### Matching a target density within a set of crystals of space group Pmmm

We want to find, among 12 crystals of space group Pmmm, one with a density of 9.6 g/cm³ (within 0.3 g/cm³). Each candidate is calculated in turn using PBEsol in SIESTA 5.4.2.

The mean atomic mass is already known for every candidate, as listed below.

```
candidate,mean atomic mass (u)
CdPb3Te3Se,149.5
InNi3,72.7
GeSn3O8,46.4
TiNbSiGe,60.4
TiTaW2,149.1
TiVGe2,61.0
CuRh3,93.1
TiVC2,30.7
CdSn2PbTe3Se,127.4
TiVSi2,38.7
KLaSi4,48.4
CaCuSO,37.9
```

For crystals of space group Pmmm, earlier results show that those with a higher mean atomic mass mostly have a higher density. That helps decide which candidate to try next.

1. The first candidate, CuRh3, gives 11.8 g/cm³.
2. Too high, so the next choice is TiVGe2, whose mean atomic mass is lower at 61.0 u. The result is 6.8 g/cm³.
3. Drawing a straight line through the last two points, the target corresponds to a mean atomic mass near 79.0 u. The nearest remaining crystal is InNi3 (72.7 u), which gives 9.5 g/cm³.

That is within tolerance, so this crystal is the answer to the search.